We looked for the strain along the line at right angles to a shortest lattice vector under uniaxial stress at which the minimum direct gap of MoS2 (single layer) comes to 1.85 eV, allowing a tolerance of 0.01 eV. Each run used PBEsol in VASP 6.6.1. Calculations are available only at the following settings: -1.6, -0.8, 0, +0.8 and +1.6 %.

Starting from 0 %, the first result is 1.81 eV. Too low so far, and one point is not enough to choose a direction. The second run, at -1.6 %, gives 1.89 eV. From the last two runs, a linear estimate places the target at about -0.80 %. At -0.8 %, the closest available setting, the result is 1.85 eV. The search is finished: the result lies within the tolerance, reached in three runs.